Zn3Cd3Se2S4 (P3m1): determination of the share of Zn replaced by Mg that yields a specified mean nearest-neighbour distance

Calculations with SevenNet-0 in SevenNet were used to establish at which share of Zn replaced by Mg the mean nearest-neighbour distance of Zn3Cd3Se2S4 (P3m1) comes to 2.476 Å, with a tolerance of 0.004 Å. No settings other than 0, 33.3, 66.7 and 100 % are accessible in the calculations.

The first run, at 0 %, gave 2.459 Å.

A value that was too low was obtained with the first run, which used an extreme setting. Settings on one side only are left to be tried. 33.3 % was run next and yielded 2.475 Å. This is within the tolerance of the target, and the search was ended after two runs.